### What strain along [11-20] under uniaxial stress gives CdPbSe2 (P6_3mc) the wanted effective hole mass

I want the strain along [11-20] under uniaxial stress at which CdPbSe2 (P6_3mc) has an effective hole mass of 0.349 mₑ, to within 0.002 mₑ. The runs are r2SCAN calculations in VASP 6.6.1. I can only run the calculations at -4.5, -3, -1.5 and 0 %.

First run at 0 %: 1.268 mₑ. With the first run at an end of the range and its value too high, only settings on one side remain. I tried -1.5 % and got 1.251 mₑ. That moved the right way but not far enough, so I go further, to -4.5 %. It gives 0.344 mₑ. The target is bracketed by -4.5 % and -1.5 %. Next run at -3 %: 0.348 mₑ. That is within the tolerance, so I stop here after four runs.